## A screen of crystals that contain niobium by formation energy

In this part we want to find which of 14 crystals that contain niobium has a formation energy of -0.856 eV/atom, within 0.100 eV/atom. The formation energy is calculated for one candidate at a time with PBEsol in Quantum ESPRESSO 7.5.

Here are the mean nearest-neighbour distances of all the candidates, as found in earlier calculations.

```
candidate   structure  mean nearest-neighbour distance (Å)
ZrTaNb2N4        R-3m                                2.192
NbAgRu2       Heusler                                2.696
Zr2TiNb3        P-6m2                                2.773
TiNbC2           R-3m                                2.178
TaNb3N4            C2                                2.203
NbAu3Se4        P-43m                                2.527
Ta3Nb2WC6       P-62m                                2.228
Nb4CrN5         P-6m2                                2.168
NbNi3          I4/mmm                                2.538
BaZrNbPbO6   P4_2/mmc                                2.201
Ti2NbCN2         Immm                                2.130
Li5NbO5          C2/m                                1.954
Hf3NbN4          Pmmm                                2.216
Nb2W2CN3         P3m1                                2.167
```

Earlier results for crystals that contain niobium show that those with a larger mean nearest-neighbour distance mostly have a higher formation energy. We used this to guide which candidate to try.

First we calculated NbAgRu2: 0.205 eV/atom.

Since this is too high, the next candidate should have a smaller mean nearest-neighbour distance. We chose NbAu3Se4 (2.527 Å) and got -0.309 eV/atom.

The value is above the target, so we picked Ta3Nb2WC6, which has a smaller mean nearest-neighbour distance (2.228 Å). Its result is -0.224 eV/atom.

The result for Ta3Nb2WC6 is further from the target than before, which the rule of thumb did not predict. The mean nearest-neighbour distance is only part of the story, and the search goes on. As the value is too high, Ti2NbCN2 is calculated next, its mean nearest-neighbour distance being smaller at 2.130 Å. The result is -1.455 eV/atom.

A straight line through the last two results puts the target at a mean nearest-neighbour distance of about 2.178 Å. Of the candidates left, TiNbC2 comes nearest (2.178 Å), and it gives -0.812 eV/atom.

So this is the crystal we were looking for.